The question is which of 14 crystals of space group Imm2 has a Debye temperature of 285.20 K, within 9.00 K. The Debye temperature is calculated for one candidate at a time with PBEsol in the unnamed code. Earlier calculations provide mean nearest-neighbour distance for all candidates, as summarised below.

```
candidate,mean nearest-neighbour distance (Å)
GaIn2P3,2.4205
AlGaInAs3,2.4894
Zn3TeSeS,2.4296
CuSi2P3,2.2281
NaLi3Cu4O4,1.8887
Zr3Mn3Ir3Si2Ge,2.6249
In5As4P,2.6010
Mg4CdSe4S,2.5430
Cu2GeTeS2,2.3145
AlGa2Sb2As,2.5226
AgSi2P3,2.2613
NaLi2C3,1.7808
Hg3TeSeS,2.6410
Cu2SiTe3,2.5251
```

Among crystals of space group Imm2, Debye temperature mostly falls as mean nearest-neighbour distance rises according to earlier results. This trend was used to pick the next candidate.

A first calculation for Cu2GeTeS2 yields 297.16 K.

As the result is above the target, GaIn2P3 was chosen next for its larger mean nearest-neighbour distance (2.4205 Å). This gives 330.34 K.

With GaIn2P3, the value moved away from the target, which the rule of thumb did not predict. Mean nearest-neighbour distance therefore does not account for everything, and more candidates are tried. To bring the result down, Cu2SiTe3 was tried, having a larger mean nearest-neighbour distance of 2.5251 Å. It gives 238.47 K.

A linear estimate from the last two results places the target near a mean nearest-neighbour distance of 2.4719 Å. The closest remaining candidate is AlGaInAs3, at 2.4894 Å, which gives 304.57 K.

Too high a value is obtained, so the search moves to a larger mean nearest-neighbour distance. AlGa2Sb2As, at 2.5226 Å, gives 286.61 K.

AlGa2Sb2As meets the target with 286.61 K, after five runs.